Which of 14 crystals that contain yttrium has a formation energy of -0.8340 eV/atom, within 0.1000 eV/atom? The formation energy is calculated with r2SCAN+D3(BJ) in the unnamed code, one candidate at a time. Earlier calculations already give the mean nearest-neighbour distance of each candidate:

| candidate | structure | mean nearest-neighbour distance (Å) |
|---|---|---|
| YV3O6 | R3 | 1.99 |
| YAl3O6 | R3 | 1.90 |
| YSc2InN4 | I-4m2 | 2.24 |
| YIn3O6 | R3 | 2.14 |
| Y2Bi2SbCl | P3m1 | 3.03 |
| YZrCl2 | R3m | 2.69 |
| YGa4N5 | C2/m | 2.06 |
| Y2Bi2Te3S3 | Pm | 2.80 |
| YAl4N5 | C2/m | 2.00 |
| YGa3O6 | R3 | 1.96 |
| Y3InO6 | Pc | 2.20 |
| Y3Ti3Al2C2 | P4mm | 2.35 |
| YSc2GaN4 | I4/mmm | 2.17 |
| Y2Bi2AsCl | P3m1 | 2.96 |

Earlier results for crystals that contain yttrium show that those with a larger mean nearest-neighbour distance mostly have a higher formation energy, which helps guide the choice. First up is YV3O6, which gives -2.9160 eV/atom. Below target. Next is Y2Bi2Te3S3, chosen for its larger mean nearest-neighbour distance (2.80 Å), and it gives -1.1615 eV/atom. Joining the last two results with a straight line suggests a mean nearest-neighbour distance near 2.95 Å. Among those left, Y2Bi2AsCl is nearest with 2.96 Å. It comes out at -0.8375 eV/atom. That matches -0.8340 eV/atom closely enough, so this crystal is the one.